The aim was to find the biaxial strain in its plane that brings the ionisation energy of ZnO (single layer) to 4.833 eV, within a tolerance of 0.020 eV, on the basis of PBE+D4+U calculations carried out in VASP. Runs can be carried out only at 0, +0.75, +1.5 and +3 %, with no intermediate settings.

A first calculation at +1.5 % gives a value of 4.679 eV. Being too low, this value called for a second run to establish the direction, and at +3 % we find 4.834 eV.

The result lies close enough to 4.833 eV to fall within the tolerance, and no further runs are needed. An exact value of 4.833 eV would correspond, by interpolation, to about +2.990 %.